**Finding a crystal with a given bulk modulus among crystals of space group Cm that contain selenium**

Task: among 9 crystals of space group Cm that contain selenium, find one with a bulk modulus of 53.7 GPa, within 1.0 GPa. Each candidate is calculated in turn with PET-OMAD-S in UPET.

We already have the mean nearest-neighbour distance of each candidate from earlier calculations. They are listed below.

```
candidate,mean nearest-neighbour distance (Å)
Mg5TeSe2S2,2.602
Sc2Sb2Te5Se,2.843
Zn3CdTe2SeS,2.466
Tl2Bi2Te3Se,3.088
BeCd4Te3Se2,2.551
Zn2Cd3Se3S2,2.423
Mg5TeSe3S,2.635
Zn2Cd3HgSe6,2.523
CdHg2Se3,2.643
```

Earlier results for crystals of space group Cm that contain selenium show that a larger mean nearest-neighbour distance mostly goes with a lower bulk modulus. We use this to choose.

First candidate: Sc2Sb2Te5Se. Result: 24.3 GPa. Below the target. The next candidate, Zn2Cd3Se3S2, has a smaller mean nearest-neighbour distance of 2.423 Å. It gives 58.8 GPa. Draw a straight line through the last two results. It meets the target at a mean nearest-neighbour distance of about 2.485 Å. So we try Zn3CdTe2SeS, whose mean nearest-neighbour distance is 2.466 Å. It gives 54.0 GPa. The result meets 53.7 GPa. This is the crystal we sought, found after three runs.